The task is to find, among 13 crystals that contain phosphorus, one with a band gap of 2.16 eV, give or take 0.09 eV. Candidates are calculated one by one with HSEsol in VASP 6.6.1. The structures used here come from an earlier relaxation with PBEsol, a different method from the one used for the values. The mean atomic mass of each candidate is already known, and is listed below.

```
candidate     structure  mean atomic mass (u)
Y2PS             P4/mmm                 60.21
LaP           rock salt                 84.94
Cd2GeSnP4          Aem2                 67.51
KSnPBr2           P-6m2                 69.72
BaLi2MgP2O8         P-3                 26.10
InBSbP             P3m1                 69.59
Al3Ga2In3P7N         Cm                 49.73
CuAsPI             Pmm2                 74.09
Ga3SbP2           I-4m2                 65.48
Ga4PN3            P-43m                 43.99
AlInP2            P-4m2                 50.94
OsP2               Pnnm                 84.06
Ga3BiSbP           P3m1                 95.15
```

Looking at earlier results for crystals that contain phosphorus, a higher mean atomic mass generally comes with a smaller band gap. This trend, limited to crystals that contain phosphorus, shapes the search.

The first candidate is OsP2, with a band gap of 1.48 eV. Too low, so we turn to a lower mean atomic mass, choosing CuAsPI (74.09 u), which gives 0.00 eV. The result for CuAsPI is further from the target than before, against the rule of thumb, which means the mean atomic mass does not tell the whole story. The search goes on regardless. Since the value is below the target, a crystal with a lower mean atomic mass comes next. AlInP2, whose mean atomic mass is 50.94 u, yields 2.20 eV. This is the crystal being sought, so the search ends here.